Screening crystals of three elements for a target effective hole mass

From a set of 10 crystals of three elements, a crystal with an effective hole mass of 3.92 mₑ is sought, with a tolerance of 0.10 mₑ. The effective hole mass is computed for one candidate at a time using HSE06+D3(BJ) in the unnamed plane-wave code. The band gap of each candidate is known from earlier calculations and is listed below.

| candidate | structure | band gap (eV) |
|---|---|---|
| SiGeS4 | I4_1/a | 2.28 |
| C4S3Br4 | P-1 | 2.50 |
| C4S3Cl4 | P-1 | 3.04 |
| H9C14I | Pnma | 3.41 |
| Ga2Se3S2 | Cm | 1.58 |
| Ga2SeS4 | C2/m | 2.26 |
| ZnSiSe3 | R-3 | 1.52 |
| Ga4SeS3 | Cm | 2.03 |
| Sn4TeS7 | Fmm2 | 1.11 |
| Si3GeS8 | I-42m | 2.36 |

The selection of candidates is guided by earlier results for crystals of three elements, in which a larger band gap mostly goes with a larger effective hole mass.

The first candidate is ZnSiSe3, whose effective hole mass comes out as 0.53 mₑ. As the result is too low, a candidate with a larger band gap is taken next. For C4S3Cl4 (3.04 eV), the calculation gives 3.87 mₑ. With this result the search is complete after two runs. The crystal matches 3.92 mₑ within the tolerance.